Which of 8 crystals with the half-Heusler structure that contain tin has an electron–phonon coupling constant of 0.32, within 0.01? The electron–phonon coupling constant is calculated with r2SCAN in the unnamed code, one candidate at a time.

The Fermi velocity of each candidate is known from earlier calculations, as listed below.

```
candidate  mean Fermi velocity (×10⁵ m/s)
MgAuSn                             10.355
InNiSn                              9.975
InCuSn                             11.637
MgAgSn                             10.214
CuAgSn                             12.049
MgCuSn                             10.221
LiInSn                             11.420
MgZnSn                              9.020
```

The choice is guided by earlier results for crystals with the half-Heusler structure that contain tin: where the Fermi velocity is higher, the electron–phonon coupling constant is mostly larger too. For MgZnSn, the first candidate, the electron–phonon coupling constant is 0.25. Too low. Turning to a higher Fermi velocity, the next candidate is InNiSn (9.975 ×10⁵ m/s), which gives 0.27. Below target, so the search moves to a higher Fermi velocity: MgCuSn at 10.221 ×10⁵ m/s gives 0.27. That is too low, so a crystal with a higher Fermi velocity is next: MgAuSn, whose Fermi velocity is 10.355 ×10⁵ m/s. It gives 0.31. That matches the target of 0.32, so this is the crystal the search was looking for. Total: four runs.